The question is which biaxial strain in its plane brings the mean nearest-neighbour distance of TiPtTe3S (single layer) to 2.546 Å, within 0.001 Å. Calculations with PET-OMat-S in UPET 0.3.1 answer it. Runs are possible only at -1.5, -0.75, 0, +0.75 and +1.5 %.

The search starts at 0 %. The result is 2.553 Å. So far the result is too high. Since stretching a crystal usually moves its atoms apart, the next setting is −1.5 %. It gave 2.547 Å. The value falls inside the tolerance. The search took two runs in all.